## Rb2SeI3Cl3 (R3m): adjusting pressure to obtain a required minimum direct gap

The aim is to find the pressure at which Rb2SeI3Cl3 (R3m) attains a minimum direct gap of 1.00 eV (tolerance 0.03 eV). Calculations with PBEsol in VASP 6.6.1 are used to answer this. Only the settings 0, 2, 4 and 6 GPa are accessible to the calculations.

The search begins at 0 GPa, which gives 1.48 eV. An extreme setting was used for the first run, and the resulting value exceeded the target. The remaining settings all lie on one side of it. Of these, 4 GPa came next and gave 0.99 eV. At 4 GPa, the result of 0.99 eV lies within the tolerance, and the search ends after two runs.